I want the lattice parameter c of ScTaO4 (Cmc2_1) to come to 5.18 Å, within 0.01 Å, and I search for the pressure that achieves this with SevenNet-l3i5 calculations in SevenNet. Keep in mind that the calculations cover just 0, 5, 10 and 15 GPa. Values in between were not computed.

The first calculation is at 0 GPa. It gives 5.24 Å.

With the value too high, I look at what we know: pressure usually shortens the lattice parameters. This points me to 10 GPa, and that run gives 5.12 Å.

A straight line through the last two runs reaches the target at about 5.0 GPa. The nearest setting available is 5 GPa, and it gives 5.18 Å.

That is within the tolerance, which ends the search.